We search 14 crystals that contain oxygen for a band gap of 7.254 eV within 0.100 eV, computing one candidate at a time with QSGW in VASP. A separate r2SCAN relaxation fixed the crystal structures before this step.

For each candidate you already know the mean atomic mass, as listed here.

\begin{tabular}{lrr}
\hline
candidate & structure & mean atomic mass (u) \\
\hline
TiZnO3 & R-3 & 32.2 \\
Sr2HfTiO6 & I4/m & 49.8 \\
Mg2AlGa3O8 & R-3m & 29.5 \\
LaAlO3 & R-3c & 42.8 \\
LaScAl2O6 & P-3m1 & 33.4 \\
GeO2 & P3\_121 & 34.9 \\
Zr2SiGeO8 & I-4m2 & 34.3 \\
Ca2TaAlO6 & Fm-3m & 38.4 \\
SrHfO3 & I4/mcm & 62.8 \\
MgO & rock salt & 20.2 \\
ZnGeO3 & R-3 & 37.2 \\
Zn5CdO6 & R32 & 44.6 \\
CaO & rock salt & 28.0 \\
ZnSnO3 & R-3 & 46.4 \\
\hline
\end{tabular}

We pick candidates with a simple rule that holds for crystals that contain oxygen: a higher mean atomic mass usually comes with a smaller band gap.

First you compute Sr2HfTiO6 and get 5.483 eV. Since the value falls short of the target, Ca2TaAlO6 comes next, with a lower mean atomic mass of 38.4 u. It gives 6.715 eV. A straight line through the last two results puts the target at a mean atomic mass of about 33.4 u. Of the candidates left, LaScAl2O6 comes nearest with 33.4 u, and it gives 6.619 eV. The rule of thumb fails for LaScAl2O6, whose result lies further from the target. Other factors besides the mean atomic mass matter, and the search continues. To raise the value, you take Mg2AlGa3O8, with a lower mean atomic mass (29.5 u), and obtain 7.212 eV. The value is close enough to 7.254 eV, so this crystal is the answer.